**Screening crystals of the WC type for a chosen value of minimum optical phonon frequency**

Among 13 crystals of the WC type, I searched for one with a minimum optical phonon frequency of 180.67 cm⁻¹, to within 20.00 cm⁻¹, calculating candidates one by one with PBE in CP2K. Below is the volume per atom of each candidate, taken from earlier calculations.

```
candidate  volume per atom (Å³)
HfAl                      19.72
ZrAl                      20.17
YSc                       28.75
LiAl                      16.30
AlAg                      16.90
AlPt                      15.29
CrN                        8.08
TaC                       11.51
VN                         8.62
WSi                       15.02
TiAl                      16.72
ZrGa                      20.21
NbN                       10.94
```

In earlier results for crystals of the WC type, the volume per atom and the minimum optical phonon frequency mostly move in opposite directions, with a larger volume per atom usually meaning a lower minimum optical phonon frequency. This guides my choice. For VN, the first candidate, I get 543.01 cm⁻¹. To bring the value down I go to a larger volume per atom: HfAl at 19.72 Å³ gives 150.15 cm⁻¹. The value falls short, so the next candidate is AlAg, with the smaller volume per atom of 16.90 Å³. I get 123.90 cm⁻¹. The result for AlAg moved away from the target, against the rule of thumb, so the volume per atom is not all that counts. I continue the search. To bring the value up I go to a smaller volume per atom: AlPt at 15.29 Å³ gives 193.73 cm⁻¹. The result is close enough to 180.67 cm⁻¹, which makes this the crystal I was after.